Which of 8 crystals of space group I2_12_12_1 that contain phosphorus has a band gap of 1.28 eV, within 0.04 eV? The band gap is calculated with LDA in CP2K, one candidate at a time.

Below is the volume per atom of each candidate, taken from earlier calculations.

```
candidate,volume per atom (Å³)
MgSnAsP,25.45
CdAsP,22.62
AlBPN,10.95
MgSiAsP,21.62
CdGeAsP,22.89
MgPbAsP,26.51
PNO,12.05
MgGeAsP,22.68
```

The choice among crystals of space group I2_12_12_1 that contain phosphorus is guided by earlier results. Within crystals of space group I2_12_12_1 that contain phosphorus, a larger volume per atom mostly comes with a smaller band gap.

1. The search starts with PNO, which gives 5.07 eV.
2. The result exceeds the target. MgPbAsP, whose volume per atom is larger at 26.51 Å³, follows and gives 0.32 eV.
3. By a straight line through the two latest results, the target lies near a volume per atom of 23.59 Å³. The nearest remaining candidate is CdGeAsP, with 22.89 Å³, which gives 0.35 eV.
4. Too low, so the search moves to a smaller volume per atom. MgSiAsP, with 21.62 Å³, gives 1.30 eV.

The search ends with this crystal, which meets the target of 1.28 eV after four runs.